### Using thickness of a film with (001) faces to adjust the density of states near the Fermi level of HfSi (Pnma)

The goal is a density of states near the Fermi level of 0.75 states/eV per atom for HfSi (Pnma), with a tolerance of 0.01 states/eV per atom. We vary the thickness of a film with (001) faces and calculate each case with PBEsol in CP2K 2026.2. Before these calculations, each structure had been relaxed with LDA. Only a fixed set of settings can be run: 5.2, 7.8, 10.3 and 12.9 Å.

A first calculation at 5.2 Å gives 0.87 states/eV per atom.
The first setting tried was the outermost one available. The value it produced was too high. Only one direction is left open. The next run uses 7.8 Å and returns 0.76 states/eV per atom.
We are now within the tolerance, and the search is complete.